In this example we had 9 crystals that contain niobium and wanted to find one with a formation energy of −2.374 eV/atom, within 0.030 eV/atom. We calculated the formation energy with rVV10 in VASP 6.6.1, one candidate at a time.

For every candidate, the mean atomic mass was known in advance. It is given in the table below.

```
candidate	mean atomic mass (u)
NbWSe4 (P-6m2)	98.77
NbMo3Te6Se2 (Imm2)	108.69
NbVMo2S8 (P-6m2)	49.35
TaNb (CsCl type)	136.93
ScNbSn2F6 (Amm2)	48.93
NbPtSe2S2 (C2/m)	85.01
Nb3VSe2S6 (P3m1)	56.66
NbMo2SnS8 (P-6m2)	55.00
TaNb2CN2 (P-6m2)	67.80
```

We used a trend seen in earlier results for crystals that contain niobium: those with a higher mean atomic mass mostly had a higher formation energy. This guided which candidate we picked.

We started with NbVMo2S8. Its formation energy was −1.007 eV/atom. Since the value was too high, the next candidate needed a lower mean atomic mass. We took ScNbSn2F6 (48.93 u), which gave −2.384 eV/atom. This crystal met the target of −2.374 eV/atom within the tolerance, so we stopped.